**The biaxial strain in the (001) plane that gives Cd2SeS (P-4m2) a chosen mean nearest-neighbour distance**

The target is a mean nearest-neighbour distance of 2.5942 Å for Cd2SeS (P-4m2), within 0.0010 Å. The setting to vary is biaxial strain in the (001) plane. Each run uses PBEsol in CP2K 2026.2. The settings at which a calculation may be performed are restricted to 0, +1.5, +3 and +4.5 %.

The first run is at 0 %. It gives 2.5709 Å. So far the result was too low. It is known that stretching a crystal usually moves its atoms apart. That pointed to +3 % as the next setting. The run gave 2.5861 Å.

Draw a straight line through the last two results. It meets the target near +4.6 %. The closest setting is +4.5 %, which gives 2.5938 Å. The target is 2.5942 Å, and this is within the tolerance. We stop here.